The aim is to find the strain along [001] under uniaxial stress at which NaZnP (P4/nmm) has a uniaxial stress of -1.27 GPa, to within 0.20 GPa. The runs use PBE+D3 in Quantum ESPRESSO 7.5. Keep in mind that runs are restricted to -3, -1.5, +1.5 and +3 %.

We start at +3 % and get 2.09 GPa. The value so far is too high. Since more stretching needs more tensile stress, the next setting to try is -1.5 %. It gives -1.37 GPa. Close enough to the target of -1.27 GPa. The search ends after two runs.